The question here concerns InSb (zinc blende): for what thickness of a film with (110) faces is its minimum direct gap equal to 0.60 eV, within 0.04 eV? I address it with PBEsol, as implemented in GPAW. I did not relax the structures with the method used for the properties but beforehand, with r2SCAN. Calculations are available only at the following settings: 4.7, 7, 9.4 and 11.7 Å.

A first calculation at 4.7 Å yields 1.42 eV. I began at one end of the range of settings, and the result there was too high. All remaining candidates lie on the opposite side, so the second run uses 7 Å. It gives 0.85 eV. I continued in the same direction, to 9.4 Å, since the previous step had not gone far enough. The result there is 0.84 eV. Since the last change brought the value closer but not close enough, I went further, to 11.7 Å, where the result is 0.62 eV. This lies within the tolerance of the target, so I end the search here, after four runs.